**Finding the biaxial strain in the (001) plane at which BaSrTi2O6 (Cm) reaches a target volume per atom**

For BaSrTi2O6 (Cm), we look for the biaxial strain in the (001) plane that brings the volume per atom to 12.36 Å³, within 0.02 Å³. The runs are done with PBEsol in the unnamed plane-wave code. Runs can only be done at -2, -1, 0, +1 and +2 %. Nothing in between is available.

A first run at 0 % gives a value of 12.23 Å³. The value so far is too low. Since stretching a crystal usually gives it more volume, the next run moves to +1 %, which gives 12.36 Å³. That is close enough to the target of 12.36 Å³, so the search stops here after two runs.